For TaFeSb (half-Heusler), the share of Sb replaced by Bi giving a density of 11.5 g/cm³ (within 0.1 g/cm³) is determined by a series of MACE-MPA-0 runs in MACE 0.3.16. Calculations are available for 0, 25, 50, 75 and 100 % only.

At 75 %, the first run yields 13.3 g/cm³. This is too high, and the direction of the required change is not known from one run, so a second run is made at 100 %. It gives 13.8 g/cm³. The value moved away from the target with the last step. The setting is taken to the other side, to 25 %, and gives 12.2 g/cm³. The direction was correct, though the target was not yet reached. At 0 %, further along, 11.6 g/cm³ is obtained. This is within the tolerance, and the search is ended.